# Search among crystals that contain tin for a target maximum zone-centre phonon frequency without LO shift

Which of 12 crystals that contain tin has a maximum zone-centre phonon frequency without LO shift of 260.72 cm⁻¹, within 20.00 cm⁻¹? We calculate the maximum zone-centre phonon frequency without LO shift for one candidate at a time, with PET-OMat-S in UPET 0.3.1. The mean atomic mass of each candidate is already known:

| candidate | mean atomic mass (u) |
|---|---|
| CdSnTeSe (R3m) | 109 |
| Si3Ge3Sn2C2 (Cm) | 56 |
| In2Pd9Sn (P-3m1) | 109 |
| MgCo3Ni3Sn6 (Cmm2) | 84 |
| Y2MgAu2Sn (P3m1) | 119 |
| SiGe8Sn (Cm) | 73 |
| GdYPt2Sn2 (R3m) | 146 |
| Sn4Se3S5 (Cm) | 73 |
| Al8Sn3C3 (C2/m) | 43 |
| GeSnTeS (R3m) | 88 |
| Cu3Au3Sn2 (Pm) | 127 |
| GaAuSn (I4mm) | 128 |

The choice is guided by earlier results for crystals that contain tin: there, a higher mean atomic mass mostly means a lower maximum zone-centre phonon frequency without LO shift.

The first candidate is GaAuSn, with a maximum zone-centre phonon frequency without LO shift of 128.13 cm⁻¹.

Below target. The next candidate, CdSnTeSe, has a lower mean atomic mass of 109 u and gives 144.40 cm⁻¹.

The result is below the target, so the next candidate has a lower mean atomic mass. GeSnTeS, at 88 u, gives 201.85 cm⁻¹.

Too low. We move to a lower mean atomic mass and take MgCo3Ni3Sn6 (84 u), which gives 257.66 cm⁻¹.

That matches the target of 260.72 cm⁻¹, so this crystal is the one sought. The search ends after four runs.